Which of 12 films that contain tungsten has a density of states near the Fermi level of 0.57 states/eV per atom, within 0.02 states/eV per atom? The density of states near the Fermi level is calculated with PBEsol in VASP, one candidate at a time.

Earlier calculations already give the mean nearest-neighbour distance of each candidate. The table below lists them.

<table>
<tr><th>candidate</th><th>crystal structure</th><th>film</th><th>mean nearest-neighbour distance (Å)</th></tr>
<tr><td>W3Mo2(010)</td><td>Fmmm</td><td>8.9 Å</td><td>2.664</td></tr>
<tr><td>In2WMoAs2(100)</td><td>C2/m</td><td>9.3 Å</td><td>2.661</td></tr>
<tr><td>TiWSi2Ge2(100)</td><td>C2</td><td>4.2 Å</td><td>2.569</td></tr>
<tr><td>WSiC2(11-20)</td><td>R3m</td><td>7.7 Å</td><td>1.888</td></tr>
<tr><td>AlWN2(11-20)</td><td>P3m1</td><td>4.5 Å</td><td>1.867</td></tr>
<tr><td>WSi2(110)</td><td>–</td><td>11 Å, W at the surface</td><td>2.536</td></tr>
<tr><td>WMo6(110)</td><td>C2/m</td><td>12.9 Å</td><td>2.622</td></tr>
<tr><td>W2Mo3(100)</td><td>C2/m</td><td>7.0 Å</td><td>2.609</td></tr>
<tr><td>TaW(010)</td><td>Cmmm</td><td>11.4 Å</td><td>2.734</td></tr>
<tr><td>Hf3W3S2O10(010)</td><td>–</td><td>10 Å, S at the surface</td><td>2.044</td></tr>
<tr><td>W2Mo(001)</td><td>Fmmm</td><td>13.4 Å</td><td>2.676</td></tr>
<tr><td>Ti2WSi6(001)</td><td>C2/m</td><td>9.1 Å</td><td>2.565</td></tr>
</table>

Past calculations on films that contain tungsten point to a trend. A larger mean nearest-neighbour distance mostly comes with a higher density of states near the Fermi level. This guides the choice of candidates.

The search opens with TiWSi2Ge2(100). Its density of states near the Fermi level is 0.60 states/eV per atom. The result is too high. The next pick is WSi2(110), with a smaller mean nearest-neighbour distance of 2.536 Å. It returns 0.47 states/eV per atom. The result falls short. We turn to a crystal with a larger mean nearest-neighbour distance: Ti2WSi6(001), at 2.565 Å. Its result is 0.56 states/eV per atom. That makes this crystal the answer. It took three runs to find it.